Calculations with PBEsol in the unnamed plane-wave code are made, one candidate after another, to find which of 9 point defects in crystals that contain tellurium reaches a change in volume per atom of −1.39 % within 0.10 %.

Previous calculations have established the distance to the site's neighbours of all candidates. The values are collected in the table that follows.

| candidate | crystal structure | defect | mean distance to neighbours (Å) |
|---|---|---|---|
| Ga4SnSb2Te | I-42m | I-doped, cell of 32 atoms | 2.948 |
| GaCd2AgTe4 | I-42m | Ge-doped, cell of 32 atoms | 2.733 |
| Cd7HgTe2Se6 | Amm2 | As-doped, cell of 32 atoms | 2.569 |
| NbAu3Te4 | P-43m | As-doped, cell of 32 atoms | 2.513 |
| Al2CuAgTe4 | I-42m | Ge-doped, cell of 32 atoms | 2.752 |
| Pb8Te3Se5 | P2/m | Al-doped, cell of 32 atoms | 2.794 |
| CoTe2 | Pnnm | Cd-doped, cell of 24 atoms | 2.830 |
| ZnCdHgTe3 | P1 | As-doped, cell of 36 atoms | 2.487 |
| Pb5TeSeS3 | R3m | Al-doped, cell of 40 atoms | 2.503 |

For point defects in crystals that contain tellurium, previous results indicate that the change in volume per atom is mostly larger where the distance to the site's neighbours is larger. The choice of the next candidate is based on this trend. As-doped NbAu3Te4 is calculated first and gives −0.73 %. Being too high, this result points to a crystal with a smaller distance to the site's neighbours. The choice falls on As-doped ZnCdHgTe3 (2.487 Å), which yields −1.51 %. A larger distance to the site's neighbours is called for, as the last value was too low. For Al-doped Pb5TeSeS3, with a distance to the site's neighbours of 2.503 Å, the calculation gives −1.42 %. This crystal is the one sought, and the search concludes after three runs.